The question here is which biaxial strain in the (010) plane brings the strain normal to the plane of Si2GeN4 (Cc) to -0.313 %, within 0.060 %. I ran PBE in GPAW to find it. The available runs cover -1, -0.5, +0.5 and +1 % and nothing in between.

I start at -1 % and get 0.595 %.

At this point the value was too high, and it is known that a crystal that is stretched in a plane usually gets thinner across it. Following that, I tried +0.5 %, which gave -0.305 %. That is close enough, so no further runs were needed.